## Finding the biaxial strain in the (001) plane that gives Ba2TiSnO6 (P4/mmm) the band gap we want

We want the biaxial strain in the (001) plane at which the band gap of Ba2TiSnO6 (P4/mmm) reaches 2.499 eV, within 0.020 eV, and we find it with PBEsol calculations in VASP. The settings we can actually compute are -2.25, -1.5, -0.75 and 0 %, and that is the full list.

We start at -1.5 % and get 2.727 eV. We need a lower value but can't tell the direction from one run, so we check 0 %. It gives 2.498 eV.

This one lands close enough to 2.499 eV, inside the tolerance, and the search ends. We can interpolate between the runs to find where exactly 2.499 eV falls: at about -0.007 %.